Which of 15 films that contain gallium has a surface energy of 0.886 J/m², within 0.040 J/m²? To answer this, the surface energy is calculated for one candidate at a time with SevenNet-0+D3(BJ) in SevenNet 0.13.0. Values of the mean nearest-neighbour distance, taken from earlier calculations, are shown for every candidate in the table.

| candidate | crystal structure | film | mean nearest-neighbour distance (Å) |
|---|---|---|---|
| InGaZnO4(11-20) | R3m | 5.0 Å | 1.949 |
| Sc2GaN3(010) | Immm | 6.7 Å | 2.170 |
| Ga2AsP(11-20) | R3m | 9.7 Å | 2.364 |
| GaPO4(100) | I-4 | 9.9 Å | 1.593 |
| Ga2In3Sb5(100) | C2 | 20.1 Å | 2.749 |
| AlGa2N3(11-20) | P3m1 | 4.7 Å | 1.849 |
| Ga2CuAgO4(11-20) | P-6m2 | 6.0 Å | 1.903 |
| AlGa2Sb3(11-20) | P3m1 | 6.5 Å | 2.638 |
| TaGaO4(010) | P2/c | 16.7 Å | 1.922 |
| GaAlP2(11-20) | P3m1 | 5.8 Å | 2.335 |
| GaIn2As3(010) | Cc | 12.6 Å | 2.514 |
| AlGa4As5(11-20) | R3m | 8.1 Å | 2.436 |
| GaAlSb2(11-20) | P3m1 | 6.5 Å | 2.650 |
| GaInO3(0001) | R-3 | 18.8 Å | 1.998 |
| Al2GaSb3(010) | Imm2 | 13.0 Å | 2.647 |

Guided by earlier results for films that contain gallium, in which a larger mean nearest-neighbour distance mostly came with a lower surface energy, the search picks its candidates accordingly. As a starting point, AlGa2Sb3(11-20) is calculated, giving a surface energy of 0.598 J/m². The value is below the target. Moving to a smaller mean nearest-neighbour distance, the search turns to AlGa4As5(11-20) (2.436 Å), which gives 0.802 J/m². According to a linear estimate from the last two results, the target corresponds to a mean nearest-neighbour distance of about 2.353 Å. The nearest remaining candidate is Ga2AsP(11-20), at 2.364 Å, which yields 0.898 J/m². That crystal meets the target of 0.886 J/m², and the search stops here.